# Searching crystals of space group R3 that contain oxygen for a desired longitudinal speed of sound

Among 14 crystals of space group R3 that contain oxygen, we look for one with a longitudinal speed of sound of 6.388 km/s, within 0.100 km/s, calculating the longitudinal speed of sound with PET-OMat-S in UPET for one candidate at a time.

The table below gives the mean atomic mass of each candidate, which is known beforehand.

```json
[
  {"candidate": "ZrFe2PbO6", "mean atomic mass (u)": 50.61},
  {"candidate": "Li2TiWO6", "mean atomic mass (u)": 34.16},
  {"candidate": "Fe2SnPbO6", "mean atomic mass (u)": 53.36},
  {"candidate": "Li2ZrMoO6", "mean atomic mass (u)": 29.70},
  {"candidate": "ZrMn2SnO6", "mean atomic mass (u)": 41.58},
  {"candidate": "HfFe2PbO6", "mean atomic mass (u)": 59.34},
  {"candidate": "FeRuBi2O6", "mean atomic mass (u)": 67.09},
  {"candidate": "TiFe2PbO6", "mean atomic mass (u)": 46.28},
  {"candidate": "Ag6WSiO8", "mean atomic mass (u)": 61.70},
  {"candidate": "ScGaBi2O6", "mean atomic mass (u)": 62.86},
  {"candidate": "ScNi2RuO6", "mean atomic mass (u)": 35.94},
  {"candidate": "Li2ZrWO6", "mean atomic mass (u)": 38.49},
  {"candidate": "Ag6MoSiO8", "mean atomic mass (u)": 56.20},
  {"candidate": "LaTi2SbO6", "mean atomic mass (u)": 45.24}
]
```

Among crystals of space group R3 that contain oxygen, a higher mean atomic mass has mostly gone together with a lower longitudinal speed of sound in earlier results. This trend guides which candidate we try next.

1. Calculating FeRuBi2O6 first, we find a longitudinal speed of sound of 4.198 km/s.
2. The result falls short of the target, which points to a lower mean atomic mass. We therefore take LaTi2SbO6 (45.24 u) and obtain 5.288 km/s.
3. Being below the target, this calls for a candidate with a lower mean atomic mass. Li2TiWO6, at 34.16 u, gives 5.042 km/s.
4. Li2TiWO6 does not follow the rule of thumb: its result lies further from the target, so the mean atomic mass is not the whole story. The search continues. Being below the target, this calls for a candidate with a lower mean atomic mass. Li2ZrMoO6, at 29.70 u, gives 6.415 km/s.

This is within the tolerance of the target value, so this crystal is the one we were looking for, found after four runs.